The aim of this part of the work was to locate the strain along [0001] under uniaxial stress for which the Fermi velocity of NbMoN2 (P-3m1) equals 6.27 ×10⁵ m/s within a tolerance of 0.01 ×10⁵ m/s. The calculations were carried out with LDA in SIESTA. Since runs are possible only at -3, -2, -1 and 0 %, the answer is restricted to these values.

We began at 0 %, where the calculation yields 6.30 ×10⁵ m/s.

With the first run at the edge of the range giving too high a value, the search could continue in one direction only, and the run at −1 % then gave 6.27 ×10⁵ m/s.

This value lies within the tolerance, so the search was complete after two runs.